Which biaxial strain in the (001) plane gives GeS2 (I-42d) a band gap of 3.615 eV, within 0.004 eV? Runs with TASK in GPAW settle it. Structures had been relaxed with HSE06 before these calculations. The search is limited to -1.5, 0, +1.5 and +3 %, as runs at other settings are not possible.

The first run, at 0 %, gives 3.577 eV. The result is too low, and a single run cannot tell which way to move. At +1.5 % it is 3.605 eV. The last step went the right way but not far enough. At +3 %, further on, the result is 3.623 eV. The search ends without a match. The target of 3.615 eV falls between the results for +1.5 % and +3 %, which are adjacent settings, and both miss the tolerance. +3 % comes closest at 3.623 eV. Linear interpolation puts the target near +2.3 %.

Below are the runs in sequence, as described above.

\begin{tabular}{lr}
\hline
strain (\%) & band gap (eV) \\
\hline
0 & 3.577 \\
1.5 & 3.605 \\
3 & 3.623 \\
\hline
\end{tabular}